**The maximum zone-centre phonon frequency without LO shift across crystals of space group Pmmm and how to hit a target**

Which of 13 crystals of space group Pmmm has a maximum zone-centre phonon frequency without LO shift of 265 cm⁻¹, within 10 cm⁻¹? We calculate the maximum zone-centre phonon frequency without LO shift for one candidate at a time with PET-OMat-S in UPET 0.3.1.

The candidates and their known mean atomic mass are as follows.

```
candidate    mean atomic mass (u)
ZrNbMo2Si4                  61.05
Fe11NiPt4                   90.83
Nb3Al5                      51.70
HfNbSi2                     81.89
Sn2Pb2TeSe3                127.04
Ta2AlAg                    124.19
CuAgPdSn                    99.14
Cd2Hg2Te3Se                135.97
V2GeSn                      73.31
MnFe3Co2Pt2                 91.31
CoNi8Pt3                    92.81
MnNi2Pt                     91.85
TiTaSi2                     71.25
```

The choice is guided by earlier results for crystals of space group Pmmm: those whose mean atomic mass is higher mostly have a maximum zone-centre phonon frequency without LO shift that is lower.

Starting with CoNi8Pt3, the calculation gives 250 cm⁻¹.

With the result below the target, we try Fe11NiPt4, whose mean atomic mass of 90.83 u is lower. Its result is 262 cm⁻¹.

That makes it the crystal the search was after, and it ends after two runs.